This search covers 11 crystals of space group Cc. The goal is a minimum direct gap of 0.61 eV, within 0.10 eV. Candidates are calculated one at a time with PBEsol in VASP. The mean atomic mass is already known for each candidate. The table lists it.

```json
[
  {"candidate": "InSbSe3", "mean atomic mass (u)": 94.7},
  {"candidate": "Al2Te3", "mean atomic mass (u)": 87.4},
  {"candidate": "WSnO5", "mean atomic mass (u)": 54.6},
  {"candidate": "ZrSiN2O", "mean atomic mass (u)": 32.7},
  {"candidate": "TiSiN2O", "mean atomic mass (u)": 24.0},
  {"candidate": "Si2PbN4", "mean atomic mass (u)": 45.6},
  {"candidate": "BaPI", "mean atomic mass (u)": 98.4},
  {"candidate": "AlB2N3", "mean atomic mass (u)": 15.1},
  {"candidate": "HfSiN2O", "mean atomic mass (u)": 50.1},
  {"candidate": "BiSbSe3", "mean atomic mass (u)": 113.5},
  {"candidate": "Al2S3", "mean atomic mass (u)": 30.0}
]
```

The choice is guided by earlier results for crystals of space group Cc. In those, the mean atomic mass and the minimum direct gap mostly move in opposite directions. A higher mean atomic mass therefore points to a smaller minimum direct gap.

First comes TiSiN2O. The calculated minimum direct gap is 2.50 eV.

The last result is too high. We therefore try Al2Te3, whose mean atomic mass of 87.4 u is higher. This gives 1.35 eV.

Too high. We move to a higher mean atomic mass and choose BiSbSe3 (113.5 u). The result is 0.61 eV.

The value agrees with 0.61 eV within the tolerance. So this crystal is the one we wanted.